Our goal is an ionisation energy of 6.3 eV, within 0.1 eV, among 10 films with (10-10) faces. We compute the ionisation energy of one candidate after another with PW91 in VASP. All structures here are relaxed beforehand with PBEsol. Earlier calculations give the band gap of each candidate:

```
candidate           crystal structure              film  band gap (eV)
NaS(10-10)                      P-62m            17.6 Å           0.32
LiGaS2(10-10)                   P-3m1            15.3 Å           1.39
BeO(10-10)                   wurtzite            18.7 Å           5.75
Al2S3(10-10)                     R-3c             7.0 Å           2.23
Al2Ga3InSb6(10-10)               P31m            19.7 Å           0.61
ZnO(10-10)                   wurtzite            11.2 Å           0.94
CdPb2SeS2(10-10)                P-3m1            14.2 Å           0.82
SiC(10-10)                     P6_3mc  10.7 Å, H-capped           2.60
Si(10-10)                    P6_3/mmc   9.9 Å, H-capped           0.82
Al6SbAs3P2(10-10)                P31m             6.0 Å           0.88
```

Earlier results on films with (10-10) faces point to a trend: where the band gap is larger, the ionisation energy is mostly higher. This trend guides the choice.

We begin the search with ZnO(10-10) and obtain 5.8 eV. That is too low, so we turn to a crystal with a larger band gap: Al2S3(10-10), with 2.23 eV. It gives 6.3 eV. We find our crystal in Al2S3(10-10), with 6.3 eV, after two runs.